Finding a match for a given effective electron mass in crystals that contain zinc

Search among 14 crystals that contain zinc for an effective electron mass of 0.90 mₑ, tolerance 0.03 mₑ. Method: LAK in VASP, one candidate per run. From earlier calculations, the minimum direct gap of every candidate is known. It is listed below.

| candidate | structure | minimum direct gap (eV) |
|---|---|---|
| BaZnNF | P4/nmm | 2.1 |
| ZnPb2O3 | C2/m | 2.2 |
| Zn2TeSe | P-4m2 | 1.7 |
| MgZnO2 | R3m | 2.4 |
| MgZnSe2 | R-3m | 1.3 |
| MgZnTe2 | R3m | 1.9 |
| ZnS | zinc blende | 3.0 |
| Zn2SeS | P-4m2 | 2.4 |
| BaZnPF | P4/nmm | 1.1 |
| CaZnO2 | R-3m | 3.7 |
| Mg3Ti2ZnSi2O12 | P1 | 4.0 |
| Zn2SeO | P-4m2 | 1.1 |
| MgZn3Te4 | Pmm2 | 2.0 |
| ZnGe2O3 | C2/m | 2.7 |

Earlier results for crystals that contain zinc show that a larger minimum direct gap mostly goes with a larger effective electron mass. This guides the choice. Start: Mg3Ti2ZnSi2O12, with an effective electron mass of 3.76 mₑ. Too high, so we look for a smaller minimum direct gap. MgZnSe2 has 1.3 eV. It gives 0.24 mₑ. A straight line through the last two results puts the target at a minimum direct gap of about 1.8 eV. Of those left, MgZnTe2 comes nearest (1.9 eV). It gives 0.15 mₑ. MgZnTe2 breaks the rule of thumb. Its result is further from the target, so the minimum direct gap alone is not enough. The search continues. Since the value is below the target, a crystal with a larger minimum direct gap is chosen next. This is ZnGe2O3 (2.7 eV), which gives 0.89 mₑ. The target was 0.90 mₑ. This crystal meets it, so the search stops.